Among 10 crystals that contain titanium, one with a shear modulus of 139 GPa, within 4 GPa, was to be found. Candidates were calculated one at a time with PET-OMat-S in UPET 0.3.1.

From earlier calculations, the following values of formation energy are available for the candidates:

```
candidate	formation energy (eV/atom)
HfTi2C2N (P-3m1)	-1.21
Hf3Ti3N4 (R32)	-1.46
Hf2Ti2NbN5 (R3m)	-1.61
Ti4NbN5 (I4/m)	-1.61
TiWSnTe6 (Cm)	-0.25
ZrTi3Si4 (Cmc2_1)	-0.79
TiCu2Ag (Heusler)	0.00
TiSiC2 (Cm)	-0.11
TiAl2CoNi2 (Amm2)	-0.46
TiMnCo4Sn2 (P4/mmm)	-0.24
```

For crystals that contain titanium, a higher formation energy has been found in earlier results to go mostly with a lower shear modulus. The choice was guided by this.

A value of 115 GPa was obtained for Hf3Ti3N4, the first candidate. To bring the result up, Hf2Ti2NbN5 was taken next, as its formation energy of −1.61 eV/atom is lower. It gave 139 GPa. The target of 139 GPa is met within the tolerance, so this crystal is the one that was sought.